Exercise: at which shear strain between [001] and [110] does the band gap of HfO2 (P4_2/nmc) reach 9.330 eV, within 0.005 eV? Calculations with M06-2X in VASP answer this. The structures had been relaxed beforehand with a different method, HSE06. The search is restricted to 0, +1.8, +3.6 and +5.4 %, since no other settings can be run.

The first run, at 0 %, gives 9.285 eV. An end setting was used first and its value is too low. Only one side is left to search, and +3.6 % comes next, with 9.331 eV.

This lies within the tolerance, so the search ends after two runs. By interpolating between runs, the value 9.330 eV itself falls at about +3.52 %.